Crystals of space group P-6m2 that contain carbon screened for Debye temperature

The search looks among 12 crystals of space group P-6m2 that contain carbon for one with a Debye temperature of 422.1 K ± 9.0 K. Candidates are calculated one by one with PBEsol in the unnamed code. Earlier calculations give the volume per atom of each candidate, listed below.

\begin{tabular}{lr}
\hline
candidate & volume per atom (Å³) \\
\hline
Ta2WCN2 & 10.6 \\
Ti4InSnC2 & 14.6 \\
TaNb4C2N3 & 10.9 \\
TaWCN & 10.5 \\
TaRuWC & 13.1 \\
ZrNbRuC & 14.3 \\
Ta2W3C5 & 10.7 \\
W2MoC3 & 10.2 \\
AlWC2 & 11.4 \\
TaW2C3 & 10.6 \\
ZrTaAlC & 15.4 \\
TaVCN & 11.4 \\
\hline
\end{tabular}

Earlier results for crystals of space group P-6m2 that contain carbon show that those with a larger volume per atom mostly have a lower Debye temperature. This guides the choice of candidates.

Candidate 1, TaVCN, yields 494.5 K. Above target, so the search moves to TaRuWC, with a larger volume per atom (13.1 Å³), and obtains 421.4 K. This crystal meets the target of 422.1 K, and the search stops here.